The task was to set the pressure so that Si3GeO8 (P3) had a band gap of 6.845 eV, within 0.010 eV. Calculations with HSE06@PBE in GPAW answered it. Before these calculations, the structures were relaxed with r2SCAN. The available settings were 0, 1.5, 3 and 6 GPa. No others could be used.

First we tried 1.5 GPa. That gave 6.790 eV. The result fell short. We needed a second point, so we ran at 6 GPa. The value was 6.920 eV.

From the last two runs, a straight line gave about 3.4 GPa. We took 3 GPa, the closest available. It gave 6.847 eV. The target was 6.845 eV, and this result fell within the tolerance. The search ended.